This search aimed to find, among 14 crystals that contain copper, one whose degree of spin polarisation near the Fermi level came within 2.0 % of 99.2 %. Each candidate was calculated in turn with r2SCAN using the unnamed code. These calculations were based on structures that had earlier been relaxed with PBE. The mean atomic mass of each candidate was already known and is listed in the following table.

```json
[
  {"candidate": "Co3Cu3Sn2", "structure": "R-3m", "mean atomic mass (u)": 75.6},
  {"candidate": "FeCuTeO", "structure": "P3m1", "mean atomic mass (u)": 65.7},
  {"candidate": "MgCd2CuO4", "structure": "P3m1", "mean atomic mass (u)": 47.1},
  {"candidate": "CoNiCu", "structure": "Fmm2", "mean atomic mass (u)": 60.4},
  {"candidate": "Nd2CuO4", "structure": "I4/mmm", "mean atomic mass (u)": 59.4},
  {"candidate": "CdCu2GeO4", "structure": "P-3m1", "mean atomic mass (u)": 47.0},
  {"candidate": "FeCuSO", "structure": "P3m1", "mean atomic mass (u)": 41.9},
  {"candidate": "Co3Cu5", "structure": "P-6m2", "mean atomic mass (u)": 61.8},
  {"candidate": "Cu2AgF4", "structure": "Cmmm", "mean atomic mass (u)": 44.4},
  {"candidate": "Co2Cu3", "structure": "R-3m", "mean atomic mass (u)": 61.7},
  {"candidate": "ZnCu2SiO4", "structure": "P-3m1", "mean atomic mass (u)": 35.6},
  {"candidate": "CuAuPtRu", "structure": "Pmm2", "mean atomic mass (u)": 139.2},
  {"candidate": "GaCuO2", "structure": "P3m1", "mean atomic mass (u)": 41.3},
  {"candidate": "Mg3Cu2O5", "structure": "Immm", "mean atomic mass (u)": 28.0}
]
```

Among crystals that contain copper, earlier results had shown that a higher mean atomic mass was mostly accompanied by a lower degree of spin polarisation near the Fermi level. I used this to choose the next candidate.

The search began with ZnCu2SiO4, which gave 57.6 %.

Since the result was too low, the next candidate was chosen with a lower mean atomic mass. This was Mg3Cu2O5 (28.0 u), which gave 100.0 %.

This crystal met the target within the tolerance, which concluded the search after two runs.